We want to know at which strain along [100] under uniaxial stress the band gap of LiGaS2 (P2_1) comes to 2.329 eV, allowing 0.008 eV either way. PBEsol calculations in GPAW will tell us. In this exercise, calculations are limited to 0, +1.2, +2.4 and +3.6 %.

We start at 0 % and get 2.379 eV. With +2.4 %, the next run gives 2.275 eV. This is the only direction left, because the first run used the last setting at one end of the range and its value was too high. Fitting a straight line through the last two runs gives about +1.2 % for the target. The next run is therefore at +1.2 %, the nearest available setting, and gives 2.330 eV. This lies within the tolerance of the target, so no further runs are needed.